Among 13 crystals that contain tantalum, a crystal with a band gap of 3.83 eV, within 0.20 eV, is sought. Each candidate is calculated in turn with rSCAN using Quantum ESPRESSO 7.5. The geometries used here had been relaxed with r2SCAN. Each candidate is listed below with its mean atomic mass, which is already known.

\begin{tabular}{lrr}
\hline
candidate & structure & mean atomic mass (u) \\
\hline
Na2TaNbS6 & R3 & 51.2 \\
TaNb2VO10 & Pm & 41.3 \\
Li2TaNbO6 & R3 & 38.4 \\
TaAl & P4/mmm & 104.0 \\
Na2TaNbO6 & R3 & 41.6 \\
TaW2Mo2C5 & P3m1 & 80.1 \\
TaMo3 & P4/mmm & 117.2 \\
Zr3Ta3Mo2Si4 & Amm2 & 93.4 \\
TaNbMo2P4 & Amm2 & 73.7 \\
HfTiTa2Si8 & P2 & 67.7 \\
Cs2TaNbO6 & Pmm2 & 63.6 \\
LaY2TaO7 & Cmcm & 55.4 \\
LaYTaNbO8 & C2 & 52.5 \\
\hline
\end{tabular}

As a guide, earlier data on crystals that contain tantalum show that the band gap is mostly smaller for those whose mean atomic mass is higher. The first candidate is HfTiTa2Si8, with a calculated band gap of 0.00 eV. With the result too low, the search turns to a lower mean atomic mass. Li2TaNbO6, with 38.4 u, gives 3.92 eV. The result agrees with the target of 3.83 eV within the tolerance. The search ends with this crystal.